Task: find the share of Ir replaced by Rh at which the Grüneisen parameter of AlIr (CsCl type) reaches 2.07, within 0.01. Calculations use PET-OMAD-S in UPET 0.3.1. The calculations cover 0, 25, 50, 75 and 100 %. No other settings are available.

We begin at 50 % and get 1.98. That is too low. One run does not show which way to go, so a second run is made at 100 %. It gives 1.92. Wrong direction. We move to the other side, to 0 %. Result: 2.07. This is within the tolerance. The search ends after three runs.

The runs above are summarized in the table below, oldest first.

| share replaced (%) | Grüneisen parameter at 300 K |
|---|---|
| 50 | 1.98 |
| 100 | 1.92 |
| 0 | 2.07 |